A search was made for the pressure at which the volume per atom of CsCdCl3 (cubic perovskite) equals 28.564 Å³ to within 0.050 Å³, using r2SCAN as implemented in GPAW. Calculations are available only at 0, 0.5, 1 and 1.5 GPa, so the search is confined to these settings.

The value obtained at 1 GPa, the starting point, is 28.216 Å³. It is known that pressure lowers the volume per atom. As the result so far was too low, the search continued with 0.5 GPa, yielding 28.570 Å³.

That result falls within the tolerance, which brought the search to an end. By interpolation, the value would equal 28.564 Å³ precisely at approximately 0.508 GPa.